Target for this search: a density of 6.279 g/cm³ for Sr2ZrHfO6 (P4/mcc), within 0.010 g/cm³, set by choosing the biaxial strain in the (001) plane. The runs are done with SevenNet-l3i5 in SevenNet. Runs are possible only at the following settings: -0.75, 0, +0.75 and +1.5 %.

At 0 %, the first result is 6.346 g/cm³. Our value at this stage is too high, and stretching a crystal usually lowers its density. The next setting is therefore +1.5 %, with a result of 6.206 g/cm³. A straight line through the last two runs reaches the target at about +0.72 %. The nearest available setting is +0.75 %, which gives 6.276 g/cm³. The target is reached at +0.75 %, with 6.276 g/cm³. In total, three runs were needed.